The aim is to find, among 12 crystals that contain carbon, a crystal whose Fermi velocity is 6.51 ×10⁵ m/s within 0.20 ×10⁵ m/s. Each candidate is calculated in turn with LDA in Quantum ESPRESSO. The crystal structures had been relaxed beforehand with a different method, r2SCAN. Below, each candidate is listed with its known mean atomic mass.

```
candidate,mean atomic mass (u)
HfTiCN (R3m),63
SnC (WC type),65
TiVCN (R3m),31
TaNbC2 (P4/mmm),74
ZrTaC2 (P4/mmm),74
ZrVCN (R3m),42
TiTaCN (R3m),64
TiTaC2 (P4/mmm),63
Si3C (P3m1),24
HfTaC2 (P4/mmm),96
V2AlC (R3m),35
TiRuCN (R3m),44
```

The choice of candidates is guided by earlier results for crystals that contain carbon. In these, the Fermi velocity is mostly higher when the mean atomic mass is higher.

Candidate 1 is TiVCN. Its Fermi velocity is 4.21 ×10⁵ m/s. The result is below the target. A higher mean atomic mass is chosen next: HfTiCN, with 63 u, which gives 6.46 ×10⁵ m/s. The result agrees with the target of 6.51 ×10⁵ m/s within the tolerance. This crystal is the one looked for.